# Finding the pressure that gives ZrHfNbVO8 (I-4) its target lattice parameter c

The question for ZrHfNbVO8 (I-4) is at which pressure its lattice parameter c reaches 10.34 Å, within 0.01 Å. We answer it with r2SCAN calculations in the unnamed code. For this study, runs are limited to 0, 1.5, 3, 4.5 and 6 GPa, with nothing in between.

The first run, at 0 GPa, gives 10.37 Å. So far the result is too high. We know that pressure usually shortens the lattice parameters, so that points to 3 GPa as the next setting. It gives 10.30 Å. A linear estimate from the last two points puts the target near 1.3 GPa, so we run the closest setting, 1.5 GPa, and get 10.33 Å. That is inside the tolerance, so the search stops here after three runs.